We search 10 crystals of space group P-6m2 for a formation energy of −2.1661 eV/atom, allowing 0.0400 eV/atom. One candidate at a time is calculated with PBE in CP2K. Each candidate comes with its mean atomic mass, which is already known:

```
candidate   mean atomic mass (u)
Nb2MoCN2                      54
Y2AlAs3                       72
Ir4SiGe                      145
NiAuSn2                      123
TaCrWC                       107
ScAl2Sb3                      77
ScAl2As3                      54
Li2TiZnO4                     24
ScAl2P3                       32
Cd3Sn3B2C2                    74
```

Among crystals of space group P-6m2, a higher mean atomic mass mostly goes with a higher formation energy, as earlier results show. The search uses this to pick candidates.

We start with Nb2MoCN2 and obtain −0.6916 eV/atom.

Above the target: the next choice is Li2TiZnO4, with a lower mean atomic mass of 24 u, giving −2.1755 eV/atom.

The match is within the tolerance, so the search over crystals is complete.